Screening crystals that contain silver for a target formation energy

Goal: find one of 11 crystals that contain silver with a formation energy of −1.94 eV/atom, within 0.10 eV/atom. Candidates are calculated one by one with PBE+U in VASP 6.6.1. The mean atomic mass is already known for each candidate:

| candidate | mean atomic mass (u) |
|---|---|
| Gd11Ni4Ag9 (Cmmm) | 122 |
| Rb2V3AgF12 (C2/m) | 37 |
| Cr3CdAg4O8 (R-3m) | 52 |
| Rb2MnAgF6 (Fm-3m) | 45 |
| Ti2CrAg6F18 (P-3m1) | 42 |
| Eu2CuAg11 (Pmc2_1) | 111 |
| Mn2Cu3AgF12 (Cmmm) | 35 |
| FeAgF3 (Pnma) | 44 |
| MnAgOF3 (P2_1) | 39 |
| Li2FeAg3F8 (R-3m) | 39 |
| Zr2NiAgF11 (C2/m) | 37 |

The search relies on a rule for crystals that contain silver. From earlier results, those with a higher mean atomic mass mostly show a higher formation energy.

1. We start with Gd11Ni4Ag9. It gives −0.30 eV/atom.
2. Above the target, so we move to a lower mean atomic mass. Cr3CdAg4O8 has 52 u and gives −1.32 eV/atom.
3. This is too high. So a crystal with a lower mean atomic mass is next: Mn2Cu3AgF12, with 35 u. It gives −2.15 eV/atom.
4. The result is below the target. Next is MnAgOF3, whose mean atomic mass is higher, at 39 u. It gives −1.93 eV/atom.

The search is complete. This is the crystal it was looking for.